## Finding a crystal with a chosen effective hole mass among crystals that contain fluorine

PBEsol calculations in the unnamed plane-wave code, one candidate at a time, are used to find which of 13 crystals that contain fluorine has an effective hole mass of 1.7 mₑ to within 0.1 mₑ.

Each candidate's band gap is already known from earlier calculations, as listed below.

```
candidate   structure  band gap (eV)
Al2TlAgF8      I4/mmm          2.955
Sr2CaMgF8      I4/mmm          6.272
In2Pb3O5F2     I4/mmm          1.873
BaScBO3F2       P-62c          5.107
La2HSeSF        P-6m2          1.700
SrMg2F6         P-3m1          5.955
Ca3PbF8         Pm-3m          4.946
MgZnH3F          Amm2          1.354
Ca2Cl3F        Pmn2_1          4.644
SrMgF4         P4/mmm          5.736
MgZnAsF          P3m1          0.511
Cs2PtH3F3        Fmm2          2.510
PbF2             Pnma          4.219
```

Among crystals that contain fluorine, a larger band gap has mostly gone with a larger effective hole mass in earlier results. The search uses this to pick candidates.

The first candidate is SrMgF4. Its effective hole mass comes out as 2.1 mₑ. Too high. BaScBO3F2, whose band gap is 5.107 eV, is smaller in band gap and gives 4.1 mₑ. BaScBO3F2 does not follow the trend in band gap and moves away from the target. Proceeding with the remaining candidates. To bring the value down, MgZnAsF is chosen for its smaller band gap (0.511 eV). Result: 0.7 mₑ. Drawing a straight line through the last two results gives about 1.863 eV for the band gap. Of those left, In2Pb3O5F2 (1.873 eV) is nearest: 0.8 mₑ. The result is too low. Moving to a larger band gap, PbF2 at 4.219 eV gives 1.7 mₑ. This crystal meets the target within the tolerance. The search stops here.